Screening crystals of four elements by band gap

Calculations with HSE06@PBE in GPAW 26.7.0, made for one candidate at a time, are to find which of 13 crystals of four elements has a band gap of 4.2 eV, within 0.1 eV. The geometries come from an earlier relaxation with PBEsol.

Below, each candidate is listed with its mean atomic mass, which is already known.

```
candidate,mean atomic mass (u)
Ba2WPbO6 (I4/m),76.17
ZrHf5N6O3 (Cm),74.38
Mg2SiGeN4 (P2_1),25.67
Si2GePbO8 (C2),38.67
HfGe2SnO8 (I-4),47.54
Zn2AsHO5 (P-1),31.85
Cd7HgTe2Se6 (Amm2),107.28
Na2Cd3Se2S2 (Cmm2),67.25
CsNaPb2I6 (P4/mmm),133.17
Ba2ZnMoO6 (Fm-3m),53.20
HfGeSn2P4 (Cm),76.55
Zn5TeSe2S2 (Imm2),67.66
MgZnHgS3 (P3m1),64.41
```

Previous results for crystals of four elements show mean atomic mass and band gap mostly moving in opposite directions, those with a higher mean atomic mass having a smaller band gap. This guides the selection.

1. The search starts with HfGeSn2P4, which gives 1.0 eV.
2. Too low a result calls for a lower mean atomic mass. The choice falls on Mg2SiGeN4, whose mean atomic mass is 25.67 u, and it gives 4.9 eV.
3. By a linear estimate, a mean atomic mass of about 34.80 u should meet the target. Among the remaining crystals, Zn2AsHO5 lies nearest with 31.85 u. Its result is 4.5 eV.
4. The value exceeds the target, so the search moves to a higher mean atomic mass, taking HfGe2SnO8 (47.54 u). Its result is 4.2 eV.

This crystal is therefore the one sought, and the search ends.